Calculations with MACE-MPA-0 in MACE 0.3.16 are used to establish the pressure that gives Sc2AlInO6 (R3) a volume per atom of 11.036 Å³, to within 0.020 Å³. Only the settings 0, 2, 4 and 6 GPa can be used for runs.

A first calculation is made at 0 GPa, with the result 11.393 Å³. Because pressure lowers the volume per atom, a value that is too high indicates on which side the search should continue. Accordingly, 2 GPa is tried next, and 11.266 Å³ is obtained. On a straight line through the last two results the target lies near 5.6 GPa. This is approximated by 6 GPa, which gives 11.032 Å³. The tolerance is met, and no further runs are needed. In all, three runs were made.